### Matching a required density within a set of crystals that contain sulfur

This search targets a density of 4.818 g/cm³ (within 0.100 g/cm³) among 12 crystals that contain sulfur. I calculate candidates one by one with PBEsol in the unnamed plane-wave code. The mean atomic mass is already known for every candidate and is listed below.

```
candidate          mean atomic mass (u)
Be2GaCuS4 (I-42m)                 34.94
ReMoS6 (P4/m)                     59.32
Hg2SnS3 (P-3m1)                  102.68
PdSeS (Pca2_1)                    72.48
Bi2Se2S (Pnma)                   121.59
In2Cu2SeS3 (C2)                   66.49
PbSbS2Br (C2/m)                   94.60
Ce2ZrS6 (P-3m1)                   62.65
Zn2Pb2SeS3 (P3m1)                 90.04
In2SeS (P4/mmm)                   85.17
Pb2SeS (P4/nmm)                  131.36
Sr2MgReS6 (I4/m)                  57.81
```

Among crystals that contain sulfur, a higher mean atomic mass has mostly gone with a higher density in earlier results, and I rely on this to choose among the candidates.

I start with PdSeS, whose density comes out as 6.048 g/cm³. The result exceeds the target. I therefore choose ReMoS6, whose mean atomic mass is lower at 59.32 u, and obtain 4.881 g/cm³. This crystal is the one sought, as its value is close enough to 4.818 g/cm³ to meet the tolerance.